Searching crystals of space group R3m for a given band gap

Here we look for a crystal among 13 crystals of space group R3m with a band gap of 5.04 eV, within 0.20 eV, calculating the band gap with HSE06 in VASP candidate by candidate. The crystal structures were relaxed with PBEsol before these calculations.

The mean atomic mass of each candidate is already known and listed below.

```
candidate	mean atomic mass (u)
ScAlO3	24
CdSnSe2	97
KNbO3	36
MgScGaO4	29
Al4InSb5	83
InGaZnO4	45
YZnGaO4	41
YInN2	58
AlInBi2	140
BiAs	142
Ga4InSbAs4	82
AlInP2	51
AlGa2In2P5	55
```

In earlier results for crystals of space group R3m, the ones with a higher mean atomic mass mostly had a smaller band gap. This serves as a guide for the search.

A first calculation for InGaZnO4 yields a band gap of 2.97 eV. The value falls short, so the search turns to ScAlO3, whose mean atomic mass is lower at 24 u. Its result is 5.98 eV. A straight line through the last two results puts the target at a mean atomic mass of about 31 u. Of the candidates left, MgScGaO4 comes nearest, at 29 u, and gives 4.98 eV. So this is the crystal in question, and the search stops after three runs.